Finding the biaxial strain in the (100) plane that gives W5Mo (C2/m) a chosen density

The aim here is a density of 17.18 g/cm³ for W5Mo (C2/m), to within 0.04 g/cm³, by adjusting the biaxial strain in the (100) plane. Each trial is a calculation with EAM in LAMMPS. Only the following settings can be computed: 0, +1.2, +2.4 and +3.6 %.

Starting at 0 %, the calculation returns 17.70 g/cm³.

It is known that stretching a crystal usually lowers its density. Because the result obtained so far is too high, the next run uses +1.2 %, and it yields 17.44 g/cm³.

Drawing a straight line through the two most recent results points to about +2.4 %. We take the closest setting, +2.4 %, and get 17.18 g/cm³.

This is close enough to the target of 17.18 g/cm³, so the search stops after three runs.